We search for the biaxial strain in the (001) plane that brings the band gap of YAl3O6 (C2/m) to 4.783 eV, with a tolerance of 0.020 eV. Each run uses vdW-DF-cx in SIESTA 5.4.2. Structure relaxation was done separately, with r2SCAN, before these runs. The calculations can be set up for the following settings and no others: -3.6, -2.4, -1.2 and 0 %.

The first run, at 0 %, gives 4.615 eV. The first result, taken at an end of the range, was too low. This leaves only one direction open. Running with −1.2 % gives 4.788 eV. The result lies within the tolerance, and the target of 4.783 eV is met after two runs. An interpolation between the runs places exactly 4.783 eV at about −1.17 %.